Biaxial strain in the (001) plane and the mean nearest-neighbour distance of TiSiO4 (I-4)

Calculations with PBEsol in GPAW show at which biaxial strain in the (001) plane the mean nearest-neighbour distance of TiSiO4 (I-4) comes to 1.664 Å, within 0.001 Å. We can compute results at -1, 0, +1 and +2 %, and at no other setting.

At 0 %, the first run yields 1.662 Å. A value that is too low calls for a change of setting. Since stretching a crystal usually moves its atoms apart, the change went toward +2 %. This gave 1.667 Å. By a linear estimate from the last two runs, the target lies near +0.8 %. The closest setting is +1 %. Its result is 1.664 Å. The value falls within the tolerance. The search took three runs in all.